Problem: at which thickness of a film with (11-20) faces does the ionisation energy of HgCdTe2 (P3m1) reach 5.380 eV, to within 0.010 eV? We answer this with r2SCAN calculations in VASP 6.6.1. Keep in mind that calculations are available only at 4.6, 6.9, 9.2 and 11.5 Å, so the answer has to be one of these settings.

At 6.9 Å, the first calculation yields 5.518 eV. This is too high, and one run does not tell us which way to go. A second run at 11.5 Å gives 5.378 eV. The result lies within the tolerance, and we are done.